# Search over thickness of a film with (11-20) faces for a target band gap in Zn4TeS3 (P3m1)

Using VASP with PBEsol, we look for the thickness of a film with (11-20) faces at which the band gap of Zn4TeS3 (P3m1) comes to 2.03 eV, to within 0.06 eV. At settings other than 3.9, 5.9, 7.8 and 9.8 Å, no runs can be done.

First run: 3.9 Å, giving 2.91 eV. Too high: that was the outcome of the first run, made at the end of the available range. With the search now confined to one side, 7.8 Å is tried next and gives 2.01 eV. This falls within the tolerance, so the search for 2.03 eV ends with two runs.